Search over biaxial strain in the (0001) plane for a wanted minimum direct gap of Ga2O3 (R-3c)

What biaxial strain in the (0001) plane brings the minimum direct gap of Ga2O3 (R-3c) to 4.62 eV, within 0.03 eV? This was settled by calculations with HSE06@PBE, using GPAW 26.7.0. The crystal structures had been relaxed with PBEsol before these calculations were made. The settings at which runs are possible are limited to -1.6, -0.8, 0, +0.8 and +1.6 %.

A value of 4.72 eV was obtained from the first run, at −0.8 %. Too high a value was obtained, and one run does not show which way to go. A second run at 0 % gave 4.60 eV. The tolerance is met by this value, so the search was concluded. Exactly 4.62 eV would be obtained at about −0.133 %, as estimated by interpolation between the runs.